Of 11 crystals that contain mercury, one is sought whose band gap is 0.499 eV, within 0.040 eV. Runs use r2SCAN in the unnamed code, one candidate after another. Crystal structures were relaxed with PBE before these calculations.

The table lists the mean atomic mass of each candidate, which is already known.

```
candidate       structure  mean atomic mass (u)
Zn3Cd4HgSe8            Cm                 92.38
Hg5PbS6                Pm                116.88
Mg7HgSe2S6             Cm                 45.06
CdHgTeSe             P3m1                129.89
GdAgHgPt            F-43m                165.20
MgZn3Cd2Hg2Se8         Cm                 92.39
ScHg2SbO6           Fm-3m                 66.39
Cd3Hg3Te5S           Pmmm                134.09
GdMgHgPt            F-43m                144.31
ZnHgS2                 Cm                 82.52
Cd7HgSe2S6             Cm                 83.61
```

In earlier results for crystals that contain mercury, the band gap was mostly smaller where the mean atomic mass was higher. This rule, limited to crystals that contain mercury, informs the selection.

Starting with GdAgHgPt, the result is 0.000 eV. Too low. The next candidate should have a lower mean atomic mass, so GdMgHgPt (144.31 u) is tried. It gives 0.000 eV. The result falls short. Choosing a lower mean atomic mass leads to Hg5PbS6 (116.88 u), which gives 0.475 eV. This is the crystal in question, and the search ends.